Which of 9 crystals that contain vanadium has a formation energy of 0.154 eV/atom within 0.030 eV/atom? Candidates are calculated one after the other with revTPSS in VASP 6.6.1. The following table lists the candidates with their mean atomic masses, which are known beforehand.

| candidate | structure | mean atomic mass (u) |
|---|---|---|
| Ti2VSi4Ge2 | C222 | 44.92 |
| Ta2VC3 | P-3m1 | 74.81 |
| VMo3Si4Ge4 | Imm2 | 61.80 |
| Ti2VC3 | P-3m1 | 30.45 |
| Li2NbVO6 | Fm-3m | 25.37 |
| Ti2VMoSi4 | Pmmm | 44.37 |
| HfVSiC | R3m | 67.38 |
| TiVCN | R3m | 31.21 |
| VGe2Sb | R3m | 79.49 |

The selection uses a trend from earlier results for crystals that contain vanadium: where the mean atomic mass is higher, the formation energy is mostly higher.

The first candidate is Ti2VSi4Ge2. Its formation energy comes out as -0.616 eV/atom. The result falls short of the target. The next candidate has a higher mean atomic mass: HfVSiC (67.38 u), which gives -0.595 eV/atom. Below target. Next is VGe2Sb, with a higher mean atomic mass (79.49 u). Result: 0.136 eV/atom. The result matches the target, which identifies this crystal as the one sought and ends the search.